### Looking through crystals that contain iodine for a crystal of the right minimum direct gap

The question is which of 8 crystals that contain iodine has a minimum direct gap of 1.334 eV, within 0.040 eV. The minimum direct gap is calculated for one candidate at a time with PBE+D4 in VASP. Before these calculations, the structures had been relaxed with a different method, PBE+D3(BJ).

Here is the mean atomic mass of every candidate, which is already available.

```
candidate           mean atomic mass (u)
InTeI (P2_1/c)                     123.1
BiTeI (P2_1/c)                     154.5
BiSbSe2I2 (P2_1/m)                 123.7
SbTeI (P2_1/c)                     125.4
BiSbS2I2 (Pmn2_1)                  108.1
LaBiI2O2 (P4mm)                    105.6
AuTeI (P2_1/c)                     150.5
CdI2 (P6_3mc)                      122.1
```

Earlier results show that, for crystals that contain iodine, those with a higher mean atomic mass mostly have a smaller minimum direct gap. The choice of candidates follows this. The first candidate, BiTeI, gives 1.090 eV. Too low, so the next choice is AuTeI, whose mean atomic mass is lower at 150.5 u. The result is 0.879 eV. AuTeI does not follow the rule of thumb: its result is further from the target. So other factors besides the mean atomic mass play a role. Since the result is too low, I moved to a crystal with a lower mean atomic mass, namely BiSbSe2I2 (123.7 u), which gives 1.358 eV. So this is the one, and the search ends after three runs.